In this exercise we ask at which thickness of a film with (10-10) faces the density of states near the Fermi level of Zr2AlN (P6_3/mmc) reaches 0.71 states/eV per atom, within 0.01 states/eV per atom. We answer it with PBEsol calculations in VASP. Only the settings 5.6, 8.4, 11.2 and 14 Å are open to us, so we work with these.

We start at 14 Å. The result is 0.61 states/eV per atom. We began at one end of the range and got a value below the target. The search can only continue in one direction now. Trying 11.2 Å gives 0.65 states/eV per atom. Still short of the target after a step in the right direction. We try 8.4 Å, further on, and get 0.71 states/eV per atom. We are within the tolerance now, and the search stops.